The question is which of 9 sheets that contain hafnium has an ionisation energy of 6.13 eV, within 0.05 eV. The ionisation energy is calculated for one candidate at a time with HSE06@PBE in GPAW 26.7.0. The crystal structures had been relaxed beforehand with r2SCAN+D3(BJ), a different method from the one used here.

From earlier calculations, band gap is available for every candidate and is given in the table below.

\begin{tabular}{lrr}
\hline
candidate & form & band gap (eV) \\
\hline
Zr2Hf3S10 & single layer & 2.20 \\
HfSn2S6 & single layer & 1.94 \\
ZrHfSe3S & single layer & 1.39 \\
Hf3Se5S & single layer & 1.53 \\
HfSn3S8 & single layer & 1.85 \\
ZrHf2Se2S4 & single layer & 1.80 \\
ZrHf2Te2S4 & single layer & 1.37 \\
ZrHf2Se6 & 2 layers & 1.31 \\
Zr2HfSe6 & 2 layers & 1.32 \\
\hline
\end{tabular}

Since earlier results for sheets that contain hafnium show that a higher ionisation energy is mostly found together with a larger band gap, the candidates were chosen accordingly.

For Zr2Hf3S10, taken as the first candidate, 6.95 eV is obtained. As the result is above the target, ZrHf2Se2S4 was chosen next for its smaller band gap (1.80 eV). This gives 6.48 eV. A straight line through the last two results puts the target at a band gap of about 1.50 eV. Of the remaining candidates, Hf3Se5S comes nearest (1.53 eV), and it gives 6.12 eV. The result lies within tolerance, so this is the crystal being searched for.